Looking for the strain along [010] under uniaxial stress that gives FeCoB2 (Pmn2_1) the wanted transverse strain

Task: tune the strain along [010] under uniaxial stress until FeCoB2 (Pmn2_1) has a transverse strain of 0.80 %, within 0.10 %. All runs are CHGNet 0.3.0 in the chgnet package. The available settings are limited to -3, -1.5, +1.5 and +3 %, and the answer must be sought among these.

First run at −3 %: 1.06 %.

The value so far is too high. Since a crystal that is stretched in one direction usually shrinks across it, the next run uses −1.5 %, which gives 0.53 %. So the available settings skip over the target: −3 % and −1.5 % are adjacent, their results straddle 0.80 %, and both are outside the tolerance. Closest is −3 % at 1.06 %. Linear interpolation between them suggests about −2.3 %.